A crystal with the chosen formation energy among crystals of space group F-43m

This entry searches 13 crystals of space group F-43m for one with a formation energy of -0.809 eV/atom, allowing 0.100 eV/atom. I calculate candidates in turn with PBE, using Quantum ESPRESSO 7.5. The following table shows the mean nearest-neighbour distance of the candidates, as obtained in earlier calculations.

| candidate | mean nearest-neighbour distance (Å) |
|---|---|
| HfSiO4 | 1.68 |
| CoNiRh4S8 | 2.23 |
| SrHfTiPbO6 | 2.16 |
| GaW4S8 | 2.35 |
| NiCu2Ag | 2.58 |
| BaCaZrTiO6 | 2.17 |
| TiSiO4 | 1.66 |
| GaNiCuPt | 2.58 |
| ZrSiO4 | 1.69 |
| Nb2AlCo | 2.72 |
| V4GeS8 | 2.29 |
| AlNiAgRu | 2.64 |
| GaInSb2 | 2.75 |

Among crystals of space group F-43m, the mean nearest-neighbour distance and the formation energy have mostly risen together in earlier results: where the mean nearest-neighbour distance is larger, the formation energy is usually higher. The search uses this as a guide.

The calculation for ZrSiO4, the first candidate, gives -2.997 eV/atom. The result is below the target. I turn to a crystal with a larger mean nearest-neighbour distance, V4GeS8 (2.29 Å), which gives -0.857 eV/atom. This is the crystal that was looked for, so the search ends here.